Here's the question. At what pressure does the mean nearest-neighbour distance of WMo6C7 (P-6m2) reach 2.175 Å, within 0.001 Å? We answer it with PBEsol calculations in VASP 6.6.1. We can't pick any setting we like. We can run at 0, 2, 4 and 6 GPa, and only there.

The first run is at 6 GPa, and it gives 2.172 Å. Right now we are too low. Here is the physics: pressure usually brings the atoms closer together. That points to 2 GPa. The result is 2.179 Å. The straight line through the last two results reaches the target near 4.3 GPa. So next is 4 GPa, the closest we have. That gives 2.175 Å. That is within the tolerance. We stop here.